### Finding the pressure that gives HfNiSn (half-Heusler) a chosen lattice parameter a

We look for the pressure at which the lattice parameter a of HfNiSn (half-Heusler) reaches 5.978 Å within 0.007 Å, and answer this with PBEsol calculations in VASP 6.6.1. Calculations are possible at 0, 4, 8 and 12 GPa and at no intermediate or further settings.

The first run, at 0 GPa, gives 6.034 Å.

The current result is too high. It is known that pressure usually shortens the lattice parameters. The search accordingly steps to 4 GPa, where the value becomes 5.980 Å. The result of 5.980 Å at 4 GPa satisfies the target, and we end the search after two runs.